Among 10 crystals that contain iron, we seek one with a net spin moment per atom of 1.61 μB ± 0.05 μB, computing candidates in turn with PBEsol using GPAW. From earlier calculations, the candidates have the following densities of states near the Fermi level:

```
candidate   structure  DOS within 0.2 eV of the Fermi level (states/eV per atom)
MgFe2O3        I4/mmm                                                       0.34
AlFePtRh         Pmmm                                                       0.82
TaFeSi2Pb2       C2/m                                                       0.59
CaFeO2         P4/mmm                                                       0.45
La2AlFeO6      P4/mmm                                                       0.25
Fe6Si            R-3m                                                       0.91
Fe3Pd4Pt         Pmmm                                                       0.80
GaFe2Au        P4/mmm                                                       0.74
LaFe2BiO6      P4/mmm                                                       0.50
MnFe2Ni3         P2/m                                                       0.99
```

Earlier results show that crystals that contain iron with a higher density of states near the Fermi level mostly have a larger net spin moment per atom. The selection follows this trend.

We start with La2AlFeO6, whose net spin moment per atom comes out as 0.23 μB. This is too low, so a crystal with a higher density of states near the Fermi level follows: Fe6Si (0.91 states/eV per atom), giving 1.69 μB. A straight line through the last two results puts the target at a density of states near the Fermi level of about 0.87 states/eV per atom. Of the remaining candidates, AlFePtRh (0.82 states/eV per atom) comes nearest and gives 0.95 μB. No untried candidate has a density of states near the Fermi level between 0.82 states/eV per atom and 0.91 states/eV per atom, the interval implied by the results so far and by the rule guiding the search. The search therefore ends without a match. The closest result is 1.69 μB, for Fe6Si.